This entry searches 10 crystals that contain iron for a mean nearest-neighbour distance of 2.1040 Å within 0.0200 Å, calculating one candidate at a time by PBE in the unnamed code.

Known beforehand is the mean atomic mass of each candidate. It is listed here.

| candidate | mean atomic mass (u) |
|---|---|
| KTi2FeO6 (P4/mmm) | 28.7 |
| Ta4Fe2IrOs (R-3m) | 152.2 |
| FeNi5O6 (C2/m) | 37.1 |
| Fe2CoPt (Amm2) | 91.4 |
| FeCoNi2 (P4/mmm) | 58.0 |
| ScTaFeCo (P4mm) | 85.2 |
| MnFe2Co (P2/m) | 56.4 |
| Cd3FeO4 (Fmmm) | 57.1 |
| Fe2Ni5 (Immm) | 57.9 |
| Fe7NiN2 (P4/mmm) | 47.8 |

Among crystals that contain iron, a higher mean atomic mass has mostly gone with a larger mean nearest-neighbour distance in earlier results. I let this guide which candidate to try. For Fe2CoPt, the first candidate, the result is 2.5427 Å. That is too high, so I turn to a crystal with a lower mean atomic mass: FeNi5O6, whose mean atomic mass is 37.1 u. It gives 2.0947 Å. The search is complete after two runs, since this is the crystal sought.